I looked for the pressure at which BaSrZrTiO6 (Pmmm) has a band gap of 2.27 eV, within 0.01 eV. The runs used PBE in CP2K. The calculations can only be done at 0, 2, 4, 6 and 8 GPa, so those are the values to pick from.

First I tried 4 GPa. The result was 2.25 eV.

That was below the target, and one run can't show the direction. A second run at 6 GPa gave 2.27 eV.

This lies within the tolerance of the target. The search took two runs.